Screening crystals that contain zinc by band gap

We look for a crystal among 9 crystals that contain zinc with a band gap of 0.784 eV. A result within 0.080 eV counts. Each candidate is calculated on its own with PBE in VASP 6.6.1. The relaxation of the structures was done beforehand, with PBEsol. The following table lists the mean atomic mass of the candidates, which is already known.

```
candidate            mean atomic mass (u)
TiZn (CsCl type)                       57
ZnCd3HgTe5 (Cm)                       124
ZnCO3 (R-3c)                           25
ZnGeSe3 (R3c)                          75
MgZnO2 (Cm)                            30
Zn4AgPd3 (R-3m)                        86
Li2ZnGaAg4 (P4/mmm)                    73
Zn5Te2Se2S (R3m)                       77
ZnGeP2 (I-42d)                         50
```

I used a trend from earlier results for crystals that contain zinc. In these, a higher mean atomic mass mostly comes with a smaller band gap.

The search begins with Li2ZnGaAg4. Its band gap is 0.000 eV. That value is too low. We move to a lower mean atomic mass and take TiZn, whose mean atomic mass is 57 u. The result is 0.000 eV. The result is below the target. The next candidate should have a lower mean atomic mass. We choose MgZnO2, at 30 u. It gives 1.975 eV. A straight line through the last two results puts the target at a mean atomic mass of about 46 u. Of the crystals left, ZnGeP2 comes closest, at 50 u. It gives 1.173 eV. After four runs, the search did not find the wanted crystal. Its mean atomic mass should lie between 50 u and 57 u, given the search rule and the results so far. We have no untried candidate with a mean atomic mass in that range. Of the crystals we tried, ZnGeP2 came closest, with 1.173 eV.